### Finding the strain along [010] under uniaxial stress at which AlGa2As3 (Imm2) reaches a target volume per atom

The exercise asked at which strain along [010] under uniaxial stress the volume per atom of AlGa2As3 (Imm2) reached 23.37 Å³, within 0.01 Å³. Calculations with PBE+D3 in CP2K 2026.2 were used to answer it. Only -0.8, 0, +0.8 and +1.6 % were open to calculation, so the answer had to be chosen from among these values.

At 0 %, the first calculation gave 23.27 Å³. Given a value that was too low, and given that stretching a crystal usually gives it more volume, the search moved to +0.8 %. The calculation returned 23.37 Å³. This fell within the tolerance, so the search was complete after two runs.